A target band gap among crystals that contain yttrium

The question is which of 14 crystals that contain yttrium has a band gap of 1.54 eV, to within 0.20 eV. Candidates are calculated one after the other with r2SCAN+D3(BJ)-ATM in the unnamed code.

Earlier calculations give the formation energy of each candidate. The values are listed below.

| candidate | structure | formation energy (eV/atom) |
|---|---|---|
| La2YAl3O9 | P-3m1 | −3.627 |
| YScInN3 | Imm2 | −1.374 |
| YSc2AlN4 | Cm | −1.853 |
| LaY3Al4O12 | Im-3m | −3.590 |
| YAl3O6 | R3 | −3.405 |
| YScGa6N8 | C2/m | −0.607 |
| YNbO4 | C2/c | −3.494 |
| YSc2N3 | Cmcm | −2.112 |
| KNaY4Cu2S8 | Amm2 | −1.985 |
| YV2InO8 | I-4 | −2.769 |
| Y2InCu3O6 | C2/m | −2.161 |
| YNbO4 | P-4m2 | −3.247 |
| YScV2O8 | I-4 | −3.209 |
| YScTaNbO8 | P2 | −3.470 |

Earlier results for crystals that contain yttrium show that the formation energy and the band gap mostly move in opposite directions. This trend guides the choice of candidates. The first candidate is YScV2O8. Its band gap comes out as 2.86 eV. Too high a value calls for a higher formation energy. The candidate Y2InCu3O6, with −2.161 eV/atom, is calculated next and gives 2.20 eV. Drawing a straight line through the two latest results gives a formation energy of roughly −1.113 eV/atom. Among those left, YScInN3 lies nearest, at −1.374 eV/atom. It yields 1.60 eV. This crystal meets the target of 1.54 eV within the tolerance. Three runs were needed in total.